### CaSe (rock salt) and pressure: a step-by-step search for a wanted lattice parameter a

Here we search for the pressure that brings the lattice parameter a of CaSe (rock salt) to 5.77 Å, to within 0.01 Å. Each trial is a calculation with PBEsol in ABINIT. Only 0, 1.5, 3 and 6 GPa are available as settings for the runs, and any answer must be chosen from among them.

We begin with a first run at 0 GPa, which gives 5.87 Å.

With a value that is too high, we can use what physics tells us to pick the next setting. In this case pressure usually shortens the lattice parameters, which points toward 3 GPa, and that setting gives 5.77 Å.

The result lies within the tolerance, which means the search is finished. Reaching 5.77 Å took two runs.